# Finding a crystal with a chosen volume per atom among crystals of space group Imm2

Which of 11 crystals of space group Imm2 has a volume per atom of 15.2 Å³, within 0.6 Å³? To find out, I calculated the volume per atom with WC in GPAW for one candidate after another. Each candidate is listed below with its mean atomic mass, known in advance.

```
candidate   mean atomic mass (u)
GaIn2As3                   87.35
GaIn2BiSb2                125.31
GaIn2AsP2                  72.71
ZnCdHgSe3                 102.55
GaIn2Sb2As                102.97
SiSn                       73.40
Al4GaP5                    33.25
GaIn2Sb2P                  95.64
SiGe                       50.36
SiC                        20.05
Al3As2P                    43.63
```

For crystals of space group Imm2, the earlier data suggest a pattern: the mean atomic mass and the volume per atom mostly rise together. So when I needed a larger volume per atom, I looked at candidates with a higher mean atomic mass.

1. The first candidate was GaIn2Sb2As. Its volume per atom came out as 30.4 Å³.
2. The result was above the target, so the next run was Al4GaP5, with its lower mean atomic mass of 33.25 u. It gave 20.5 Å³.
3. To bring the value down, I turned to a crystal with a lower mean atomic mass. That was SiC, at 20.05 u, which gave 11.3 Å³.

The search ended with no crystal found. From the rule I followed and the values collected so far, I expected the mean atomic mass of the wanted crystal to fall between 20.05 u and 33.25 u. No candidate left untried has a mean atomic mass in that interval. Of the crystals I did compute, SiC came closest, with 11.3 Å³.